Which biaxial strain in the (0001) plane gives GaAlN2 (P3m1) the wanted density

For GaAlN2 (P3m1), the biaxial strain in the (0001) plane is sought that brings the density to 4.48 g/cm³, within 0.01 g/cm³, using rSCAN calculations in GPAW. No setting other than 0, +1, +2 and +3 % can be run.

The search starts at 0 %, which gives 4.68 g/cm³. The value so far is too high. Since stretching a crystal usually lowers its density, the next run uses +1 %, which gives 4.62 g/cm³. A straight line through the last two runs reaches the target at about +3.3 %. The nearest available setting, +3 %, gives 4.49 g/cm³. The result lies close enough to 4.48 g/cm³, within the tolerance, and the search is complete.

For reference, the full set of runs follows in chronological order.

```
strain (%)  density (g/cm³)
0                      4.68
1                      4.62
3                      4.49
```